Find which of 9 germanium-doped crystals has a substitution energy within 0.1 eV of 0.4 eV. Each candidate is calculated in turn, using MACE-MPA-0+D3(BJ) in MACE 0.3.16.

We begin with the distance to the site's neighbours of each candidate, known from earlier calculations.

| candidate | crystal structure | defect | mean distance to neighbours (Å) |
|---|---|---|---|
| GaInAs2 | R3m | Ge-doped, cell of 28 atoms | 2.473 |
| Bi2Sb2Te3S3 | R3m | Ge-doped, cell of 30 atoms | 2.844 |
| AlCuO2 | R-3m | Ge-doped, +0.8% biaxial strain in the (0001) plane, cell of 28 atoms | 1.927 |
| GaIn3O6 | R3 | Ge-doped, cell of 40 atoms | 1.961 |
| TaAs | I4_1md | Ge-doped, cell of 36 atoms | 2.609 |
| AlGaBiSb | R3m | Ge-doped, cell of 28 atoms | 2.484 |
| ScGaBi2O6 | R3 | Ge-doped, cell of 40 atoms | 2.343 |
| AlGa5AsP5 | Pm | Ge-doped, cell of 24 atoms | 2.386 |
| Sb2S3 | C2/m | Ge-doped, cell of 30 atoms | 2.431 |

For germanium-doped crystals, earlier results show the substitution energy is mostly lower where the distance to the site's neighbours is larger. That points the way.

1. First, Ge-doped TaAs: 0.7 eV.
2. Too high, so Ge-doped Bi2Sb2Te3S3 is tried next, with its larger distance to the site's neighbours of 2.844 Å. Result: 0.4 eV.

We have found the crystal matching 0.4 eV, after two runs.